Exercise: at which biaxial strain in the (100) plane does the strain normal to the plane of NaLiCl2O8 (Amm2) reach 0.971 %, within 0.100 %? Calculations with PBE in VASP answer this. The available settings are limited to -2.4, -1.2, +1.2 and +2.4 %.

Start at +1.2 %: the result is -0.503 %.

With the value too low and given that a crystal that is stretched in a plane usually gets thinner across it, the search moves to -2.4 %. Result: 0.997 %.

Close enough to 0.971 %, within the tolerance. Done.

Between the runs, an interpolation puts exactly 0.971 % at about -2.34 %.